## HgTe (zinc blende): volume per atom controlled by share of Te replaced by S

Which share of Te replaced by S gives HgTe (zinc blende) a volume per atom of 27.024 Å³, to within 0.400 Å³? Stillinger-Weber runs in LAMMPS settle this. Only the settings 0, 25, 50, 75 and 100 % are available for runs.

First run: 0 %, giving 33.697 Å³. The value from the first run, taken at an end of the range, is too high. This leaves the settings on one side only, and 50 % comes next, giving 29.086 Å³.

A straight line through the last two runs reaches the target at about 72 %. The nearest available setting is 75 %, which gives 27.052 Å³. This lies within the tolerance of the target, so no further run is needed. Total: three runs.